## The volume per atom of Mo5Ge3 (I4/mcm) as a function of biaxial strain in the (001) plane: locating a target value

Our question concerns Mo5Ge3 (I4/mcm): which biaxial strain in the (001) plane yields a volume per atom of 14.72 Å³ within 0.03 Å³? We proceed by running r2SCAN calculations in the unnamed code. Calculations are available only at -1.6, -0.8, 0, +0.8 and +1.6 %, so the answer has to be one of these settings.

The first run, at 0 %, gives 15.03 Å³. With the value too high, the relevant fact is that stretching a crystal usually gives it more volume. Accordingly the next run uses -1.6 %, giving 14.74 Å³. Since this is within the tolerance of the target value, the search is complete after two runs.